Which of 10 crystals that contain zinc has a volume per atom of 11.264 Å³, within 0.700 Å³? The volume per atom is calculated with LDA in CP2K 2026.2 for one candidate at a time. The table lists the mean atomic mass of each candidate, known beforehand.

```
candidate                 mean atomic mass (u)
KZnF3 (cubic perovskite)                    32
HgZnTe2 (P-4m2)                            130
ZnCuO2 (P-4m2)                              40
ZnCuAgGeS4 (I-4)                            55
ZnSe (P6_422)                               72
Zn4Te3Se (Pm)                               90
Zn3Cd2Se2S3 (R3m)                           68
ZnHgTeSe (Pmm2)                            118
Zn5CdO6 (Cm)                                45
Mg3ZnO4 (Pm-3m)                             25
```

Among crystals that contain zinc, a higher mean atomic mass mostly goes with a larger volume per atom, according to earlier results. The search uses this.

Candidate 1, Zn5CdO6: volume per atom 12.139 Å³. Too high. Next is ZnCuO2, with the lower mean atomic mass of 40 u, giving 11.236 Å³. This crystal is the one sought. Search complete.